### Adjusting biaxial strain in its plane to reach a target work function in HfSnSe2S2 (single layer)

Calculations with LDA in SIESTA are used to find at which biaxial strain in its plane the work function of HfSnSe2S2 (single layer) equals 6.24 eV, within 0.01 eV. Calculations are available only at -1.5, 0, +1.5 and +3 %.

The search begins at 0 %, which gives 6.15 eV. The result lies below the target. Since one run cannot show the direction, a second one is made at +3 %. It yields 6.32 eV. The last two runs, joined by a straight line, point to about +1.6 %. The nearest setting on offer is +1.5 %. It gives 6.25 eV. This meets the target of 6.24 eV within the tolerance, which ends the search.